Calculations with VASP, using PBEsol, are employed to determine the pressure at which the entropy at 298 K of GaP (zinc blende) equals 25.93 J/(K·mol of atoms) to within 0.05 J/(K·mol of atoms). Calculations are, however, available only at 0, 2, 4 and 8 GPa, so the answer must be drawn from these settings alone.

A first calculation at 0 GPa produces 26.28 J/(K·mol of atoms). At the extreme setting tried first, the value came out too high. This leaves only the settings on one side of it, and of these 2 GPa is the next to be tried, yielding 25.96 J/(K·mol of atoms). As this is within the tolerance of the target, the search is complete, having required two runs in all.